**Tuning the minimum direct gap of Al3InO6 (R3) by biaxial strain in the (10-10) plane**

This search determines the biaxial strain in the (10-10) plane that gives Al3InO6 (R3) a minimum direct gap of 6.085 eV within 0.010 eV. Each run is a PBE0@PBE calculation in GPAW. Geometries come from a prior relaxation with PBE. The available settings are limited to -1.5, -0.75, 0, +0.75 and +1.5 %.

Starting at +0.75 %, the result is 5.905 eV. This is below the target, and one run does not show which direction raises it, so a second run is made at +1.5 %. It gives 5.810 eV. A straight line through the last two runs reaches the target at about −0.67 %. The nearest available setting is −0.75 %, which gives 6.049 eV. Since the last step fell short of the target, the next setting is −1.5 %. The result is 6.089 eV. The result lies close enough to the target of 6.085 eV, so no further run is needed. Exactly 6.085 eV would correspond to about −1.425 %, by interpolation between runs.